**A worked example: shear strain between [100] and [001] and the mean nearest-neighbour distance of BaTiO3 (Amm2)**

Here we search for one setting. What shear strain between [100] and [001] brings the mean nearest-neighbour distance of BaTiO3 (Amm2) to 2.0553 Å? We accept any result within 0.0008 Å. The runs use VASP 6.6.1 with PBEsol. Runs are possible at 0, +1.12, +2.25 and +3.38 %, and at no other setting.

Run one, at 0 %, gives 2.0716 Å. The first run sat at the edge of the available settings. Its result was too high, so every remaining candidate lies on one side. We try +1.12 % and get 2.0603 Å. That step helped, but not enough. We take the next one in the same direction, to +2.25 %. It returns 2.0579 Å. A linear estimate gives about +3.5 %. We pick +3.38 %, the closest available setting. The run gives 2.0555 Å. The result lies within the tolerance. The search is over after four runs.